The question is at which strain along [100] under uniaxial stress the volume per atom of TaNb2VO10 (Pm) reaches 13.956 Å³, to within 0.008 Å³. We answer it by calculation with CHGNet 0.3.0 in the chgnet package. It is worth stating the constraint explicitly: the only settings available for runs are -1.5, -1, -0.5 and 0 %.

We begin at 0 % and obtain 14.024 Å³. The value so far is too high. Since stretching a crystal usually gives it more volume, the next setting should lie on the side this indicates, and so we take -1 %, which gives 13.936 Å³.

With the target between the values at -1 % and 0 %, we choose -0.5 %, which sits between them, and get 13.977 Å³. No setting delivers a result within the tolerance. The target of 13.956 Å³ is bracketed by the adjacent settings -1 % and -0.5 %, but neither one is close enough. We therefore report -1 %, with 13.936 Å³, as the nearest, and note that a linear estimate puts the target at about -0.76 %.